Using SevenNet-0+D3(BJ) in SevenNet 0.13.0, we search for the strain along [11-20] under uniaxial stress at which the density of Al2GaInO6 (R3) equals 5.704 g/cm³, give or take 0.006 g/cm³. Since calculations could be done at -3, -1.5, 0, +1.5 and +3 % only, the question must be answered among these values.

At +3 %, the starting point, the result is 5.606 g/cm³. Because stretching a crystal usually lowers its density and the current value is too low, the search moves to +1.5 %. The result there is 5.641 g/cm³. A straight line through the last two runs reaches the target at about -1.2 %. The nearest available setting is -1.5 %, which gives 5.706 g/cm³. That is close enough to 5.704 g/cm³, and the search stops after three runs.